Which of 8 crystals of space group Pm that contain selenium has a formation energy of -0.34 eV/atom, within 0.04 eV/atom? Runs with PBE+D3(BJ) in VASP 6.6.1 test one candidate at a time.

Known values of volume per atom from earlier calculations are given in the table for each candidate.

| candidate | volume per atom (Å³) |
|---|---|
| Zr3TiSe6S2 | 22.851 |
| Hf4SeS7 | 22.193 |
| Sb8Te3Se2S7 | 26.076 |
| VAlSe2S2 | 18.994 |
| TaSnSe2S2 | 23.132 |
| Mo4Te3Se2S3 | 20.549 |
| Sn4TeSe2S5 | 24.532 |
| ZrTiTe2Se2 | 24.705 |

For crystals of space group Pm that contain selenium, earlier results link volume per atom and formation energy. A larger volume per atom mostly comes with a higher formation energy. The choice below follows this.

First candidate: Zr3TiSe6S2. Its formation energy comes out at -1.35 eV/atom. Too low. So the next candidate has a larger volume per atom. This is Sb8Te3Se2S7, at 26.076 Å³. Result: -0.27 eV/atom. Too high. So the next candidate has a smaller volume per atom. This is ZrTiTe2Se2, at 24.705 Å³. Result: -1.00 eV/atom. Status after three runs: no crystal found. The wanted volume per atom lies between 24.705 Å³ and 26.076 Å³, according to the data and the search rule. No candidate left to try has a volume per atom in this window. The closest result came from Sb8Te3Se2S7 (-0.27 eV/atom).